## Search over thickness of a film with (11-20) faces for a target minimum direct gap of ZnGeN2 (R3m)

Which thickness of a film with (11-20) faces gives ZnGeN2 (R3m) a minimum direct gap of 0.454 eV, to within 0.020 eV? This is determined by calculations with PBEsol in Quantum ESPRESSO. Only the settings 4.8, 6.4, 8 and 9.5 Å are available for runs.

A first calculation at 6.4 Å yields 0.795 eV.

Since one run cannot show the direction, and the value is above the target, the next run is at 8 Å. It yields 0.450 eV.

That meets the target of 0.454 eV. Search complete.